We want to find the strain along [010] under uniaxial stress at which YScNb2O8 (P1) has a volume per atom of 11.989 Å³, within 0.005 Å³. The runs are done with MACE-MPA-0 in MACE 0.3.16. Keep in mind that calculations are available only at -1.5, -1, -0.5 and 0 %, so the answer has to be one of these settings.

The calculation at -1.5 % comes out at 11.902 Å³.

So far the result is too low. Recall that stretching a crystal usually gives it more volume. Following that, we try -0.5 % next and obtain 11.962 Å³.

A linear estimate from the last two points puts the target near -0.05 %. We take the closest setting, 0 %, and obtain 11.992 Å³.

The target is met within the tolerance, and the search is complete.

To close, the table shows all runs in the order in which they were made.

```
strain (%)  volume per atom (Å³)
-1.5                      11.902
-0.5                      11.962
0                         11.992
```